Adjusting strain along [010] under uniaxial stress to bring Ge2N2O (Imm2) to a target band gap

Aim of these runs: find the strain along [010] under uniaxial stress at which the band gap of Ge2N2O (Imm2) comes to 2.375 eV within 0.020 eV. Method: PBE, program: VASP. Runs are possible at -3, -1.5, 0, +1.5 and +3 % only, so I have to work with those points.

Starting point: 0 %, giving 2.473 eV. Too high, and the direction is unknown after one run. Second run at -3 %: 2.630 eV.

A straight line through the last two runs reaches the target at about +1.9 %. The nearest available setting is +1.5 %, which gives 2.370 eV. The result matches the target of 2.375 eV closely enough, so I end the search.